Screening crystals of space group R3m that contain selenium for a target maximum zone-centre phonon frequency without LO shift

Among 9 crystals of space group R3m that contain selenium, we look for one with a maximum zone-centre phonon frequency without LO shift of 155 cm⁻¹, within 6 cm⁻¹. The maximum zone-centre phonon frequency without LO shift is calculated with PBEsol in VASP 6.6.1 for one candidate after another. We start from values of volume per atom that were already calculated for every candidate:

| candidate | volume per atom (Å³) |
|---|---|
| Pb2TeSe | 39.82 |
| MgCd3Se2S2 | 25.92 |
| KSe3Cl | 30.61 |
| HgCdSe2 | 28.63 |
| Zn3HgSeS3 | 21.44 |
| MgZnCd2Se4 | 26.24 |
| NaBiTeSe | 29.15 |
| MgHgSe2 | 27.54 |
| ZnCd3Te3Se | 31.09 |

To choose the next candidate, we use a trend seen in earlier results for crystals of space group R3m that contain selenium: where the volume per atom is larger, the maximum zone-centre phonon frequency without LO shift is mostly lower. First we calculate MgZnCd2Se4 and find 301 cm⁻¹. Since we are above the target, we choose a crystal with a larger volume per atom. Pb2TeSe, at 39.82 Å³, gives 152 cm⁻¹. This value is within the tolerance, so this crystal is the one we wanted.